Target: a volume per atom of 26.579 Å³ within 0.300 Å³, among 11 crystals of space group Pm that contain sulfur. Each candidate is calculated in turn with rev-vdW-DF2 in CP2K 2026.2. Each candidate's mean atomic mass is known beforehand and listed below.

| candidate | mean atomic mass (u) |
|---|---|
| Ge8Se7S | 72.9 |
| LiAuH2S2 | 45.0 |
| Nb3WTe7S | 115.7 |
| TiWMo2S8 | 56.7 |
| Ge4Se7S | 72.9 |
| W3MoTe3SeS4 | 103.1 |
| NbMo3SeS7 | 57.0 |
| V2W2SeS7 | 64.4 |
| Ge4Se3S | 69.9 |
| WMo3S8 | 60.7 |
| TaSnSe2S2 | 87.0 |

Among crystals of space group Pm that contain sulfur, those with a higher mean atomic mass have mostly had a larger volume per atom in earlier results, and the choice of candidates follows this.

For Ge8Se7S, the first candidate, the volume per atom is 24.000 Å³.

The result is too low, so W3MoTe3SeS4 follows, with a higher mean atomic mass of 103.1 u. It yields 21.541 Å³.

With W3MoTe3SeS4, the result moves away from the target despite its mean atomic mass. The search proceeds. To bring the value up, Nb3WTe7S with a higher mean atomic mass (115.7 u) is calculated next: 26.371 Å³.

The value falls inside the tolerance, so the search stops with this crystal.